Search over pressure for a chosen lattice parameter c of Si3Ge5 (P3m1)

Target: a lattice parameter c of 12.7913 Å for Si3Ge5 (P3m1), within 0.0100 Å. Calculations with PET-MAD-S 1.6 in UPET search over pressure. Available settings for runs: 0, 2, 4 and 6 GPa, and none in between.

A first calculation at 6 GPa yields 12.7010 Å. The value so far is too low. Since pressure usually shortens the lattice parameters, the next run uses 2 GPa, which gives 12.8805 Å. The last two runs, joined by a straight line, point to about 4.0 GPa. 4 GPa is the closest available and gives 12.7854 Å. This is within tolerance of the target, 12.7913 Å, and the search ends after three runs.